## Finding a target band gap among crystals that contain arsenic

We look for a band gap of 0.62 eV, within 0.03 eV, among 9 crystals that contain arsenic. Each candidate is calculated in turn with vdW-DF-C09 in SIESTA. The crystal structures were relaxed beforehand with r2SCAN, a different method from the one used for these values. Each candidate's mean atomic mass is known beforehand:

```
candidate	structure	mean atomic mass (u)
Ga4In3As7	R3m	82.0
BaCaPd4As4	I4/mmm	90.3
Al7InSb3As2P3	Pm	57.0
BaMg2As2	I4/mmm	67.2
Al8Sb3As2P3	Pm	51.5
Al2In3AsP2N2	Pm	56.3
In3SbAsP	Pm	95.4
Al3InAs4	Amm2	61.9
Al5In3Sb3As2P3	Pm	68.0
```

Among crystals that contain arsenic, a higher mean atomic mass has mostly gone with a smaller band gap in earlier results. The search uses this to pick candidates.

1. The search begins with Al3InAs4, whose band gap is 1.25 eV.
2. The result is too high. We move to a crystal with a higher mean atomic mass, Ga4In3As7 (82.0 u), which gives 0.00 eV.
3. From the last two results, a straight line meets the target at a mean atomic mass of roughly 72.0 u. Among those left, Al5In3Sb3As2P3 is nearest with 68.0 u, and its result is 0.16 eV.
4. Too low, so a lower mean atomic mass is wanted next. BaMg2As2, with 67.2 u, gives 0.63 eV.

Since this lies within the tolerance, the search ends with this crystal.